This search goes through 13 crystals that contain hafnium to find a transverse speed of sound of 3.312 km/s, within 0.100 km/s. One candidate is calculated at a time, using PBEsol in VASP.

The table below gives the volume per atom of every candidate, taken from earlier calculations.

```
candidate,volume per atom (Å³)
ZrHfTiGeO8 (I-4),10.42
Hf2TiTaN4 (I-4m2),10.65
Y2Hf2O7 (C2/m),15.90
YZrHf2 (P-6m2),23.52
HfOs (CsCl type),16.68
HfSi3C4 (Amm2),11.67
MgHfO3 (R32),11.35
HfTi2N3 (P-3m1),10.02
Hf2N2O (I4/mmm),17.01
Hf2AlN (P6_3/mmc),15.37
HfTiCN (P4/mmm),10.75
HfWSi (P3m1),17.38
Hf2Hg (I4/mmm),20.94
```

Among crystals that contain hafnium, a larger volume per atom mostly goes with a lower transverse speed of sound, according to earlier results. The search uses this as a guide.

1. First comes HfSi3C4, with a transverse speed of sound of 4.047 km/s.
2. The result is above the target. A crystal with a larger volume per atom is next, Y2Hf2O7 at 15.90 Å³, and it gives 2.225 km/s.
3. The result is below the target. A crystal with a smaller volume per atom is next, Hf2AlN at 15.37 Å³, and it gives 3.285 km/s.

The result meets the target value 3.312 km/s. This crystal is the one sought, found after three runs.